Candidates from 11 crystals that contain gallium are calculated one by one with PET-OMat-S in UPET 0.3.1 until one has a shear modulus of 94 GPa within 3 GPa.

The mean nearest-neighbour distance of each candidate, known from earlier calculations, is listed below.

```
candidate     structure  mean nearest-neighbour distance (Å)
AlGa5As6             R3                                2.486
Ga2FeNi5N2       I4/mmm                                2.045
ScGa3        Cu3Au type                                2.916
Al4Ga4AsN7           Cm                                1.943
ScGaInN3           C2/c                                2.189
GaIn2N3          I4/mmm                                2.203
GaCu2Ag3Pd2        Pmmm                                2.691
Al3GaIn4As8       I-4m2                                2.544
AlGaAg2Te4          I-4                                2.699
GaIn3Sb3N            Pm                                2.451
GaIrRe6          P4/nmm                                2.674
```

Since earlier results for crystals that contain gallium show that a larger mean nearest-neighbour distance mostly goes with a lower shear modulus, the choice follows this trend.

ScGaInN3 comes first and gives 104 GPa. This is too high, so a crystal with a larger mean nearest-neighbour distance follows: GaIn2N3 (2.203 Å), which gives 96 GPa. It is thus the crystal sought, identified after two runs.